Strain along [001] under uniaxial stress needed to reach a target Fermi velocity in PdIr2 (I4/mmm)

The task is to find the strain along [001] under uniaxial stress at which PdIr2 (I4/mmm) has a Fermi velocity of 4.12 ×10⁵ m/s, to within 0.01 ×10⁵ m/s. The calculations use PBE in GPAW 26.7.0. The data set covers the settings -3, -2, -1 and 0 % and no others.

The search starts at -2 %, and the value there is 4.02 ×10⁵ m/s. The value falls short of the target, but from one run the direction cannot be known. A second run at -3 % gives 4.12 ×10⁵ m/s. This meets the target within the tolerance, and the search stops after two runs.